This search covers 10 crystals that contain lead, and the aim is a Fermi velocity of 12.660 ×10⁵ m/s within 0.300 ×10⁵ m/s. Candidates are calculated one by one with PBE in SIESTA. The table below lists the mean nearest-neighbour distance for each candidate, taken from earlier calculations.

\begin{tabular}{lrr}
\hline
candidate & structure & mean nearest-neighbour distance (Å) \\
\hline
Li3Pb & Fm-3m & 2.911 \\
AlPb3 & P-6m2 & 3.243 \\
SrPbP & P-6m2 & 3.082 \\
ZnPbAsP & R3m & 2.542 \\
SnPb & R-3m & 3.498 \\
GaSnPbH & P3m1 & 2.209 \\
AlPbAsSe & P4/mmm & 2.899 \\
CdPbAs2 & P-4m2 & 2.695 \\
GePb2C & P-4m2 & 2.522 \\
GaPb & R-3m & 3.274 \\
\hline
\end{tabular}

For crystals that contain lead, earlier results point to a link: a larger mean nearest-neighbour distance usually comes with a higher Fermi velocity. The search uses this as a guide. First in line is AlPb3, whose Fermi velocity is 9.575 ×10⁵ m/s. Since the result is below the target, the next candidate has a larger mean nearest-neighbour distance. The choice is SnPb (3.498 Å), which gives 12.695 ×10⁵ m/s. Its value matches the target of 12.660 ×10⁵ m/s within the tolerance, so the search ends here.